# Finding the biaxial strain in the (11-20) plane that gives KNbO3 (R3m) a target effective electron mass

This page tracks a search for the biaxial strain in the (11-20) plane that brings the effective electron mass of KNbO3 (R3m) to 0.465 mₑ within 0.004 mₑ, with each run done in VASP at the SCAN+rVV10 level. Because runs can only be done at -4.5, -3, -1.5 and 0 %, the question has to be settled at one of these settings.

A first run at 0 % comes out at 0.749 mₑ.

Since the extreme setting we began with gave a value that was too high, the search could only proceed in one direction. Running -3 % next gave 0.467 mₑ.

The result is within the tolerance, which completes the search after two runs.